**Search among crystals of space group P4/nmm that contain gallium for a target density of states near the Fermi level**

Target: a density of states near the Fermi level of 0.76 states/eV per atom, within 0.02 states/eV per atom. Candidates: 10 crystals of space group P4/nmm that contain gallium. Method: PBEsol in VASP 6.6.1, one candidate per run. Values of mean nearest-neighbour distance for each candidate, from earlier calculations, are listed below.

| candidate | mean nearest-neighbour distance (Å) |
|---|---|
| BaGa2 | 2.9259 |
| MgGaN | 1.9522 |
| LaGaRu | 2.6863 |
| CaZn2Ga2 | 2.6261 |
| TiGa | 2.8083 |
| BaGa2CdPd | 2.7893 |
| LaZn2GaAs | 2.6401 |
| BaMgGa | 3.0714 |
| ZrGa2Cu | 2.6673 |
| NaAlGa | 2.8038 |

In earlier results for crystals of space group P4/nmm that contain gallium, mean nearest-neighbour distance and density of states near the Fermi level mostly increase together. Candidates are chosen accordingly. Starting with BaGa2CdPd, the result is 0.65 states/eV per atom. Below target. Next is BaGa2, with a larger mean nearest-neighbour distance (2.9259 Å). Result: 0.29 states/eV per atom. For BaGa2, the value shifted in the wrong direction. The mean nearest-neighbour distance therefore does not determine the result alone, and further candidates are needed. Since the value is below the target, BaMgGa is chosen next for its larger mean nearest-neighbour distance of 3.0714 Å. It yields 0.77 states/eV per atom. With this result the target of 0.76 states/eV per atom is met. This is the crystal sought.